Which of 10 crystals of space group Cm that contain ruthenium has a density of 10.85 g/cm³, within 0.20 g/cm³? We calculate the density with PBEsol in VASP 6.6.1, one candidate at a time. Already known for each candidate is the mean atomic mass, listed here:

```
candidate      mean atomic mass (u)
Co2NiRu                        69.4
Co2NiRhRu                      76.1
Co2Pt5RuSi8                    88.7
Al6Co2RhRu3                    57.2
FeRuSb2O6                      49.6
CoRu                           80.0
CoNiRu2Si8                     45.4
Co4Ni2Ru                       64.9
CoNiRu2                        79.9
CoNi4Pt2RuSi8                  63.1
```

The choice follows a trend seen in earlier results for crystals of space group Cm that contain ruthenium. Those with a higher mean atomic mass mostly have a higher density.

For CoNiRu2Si8, the first candidate, the calculation gives 5.58 g/cm³. The result falls short of the target. We move to a higher mean atomic mass and pick CoRu (80.0 u), which gives 11.31 g/cm³. The last two results, joined by a straight line, call for a mean atomic mass near 77.2 u. Among the candidates left, Co2NiRhRu at 76.1 u comes nearest and gives 10.92 g/cm³. The result matches the target of 10.85 g/cm³ within the tolerance. This is the crystal the search looks for.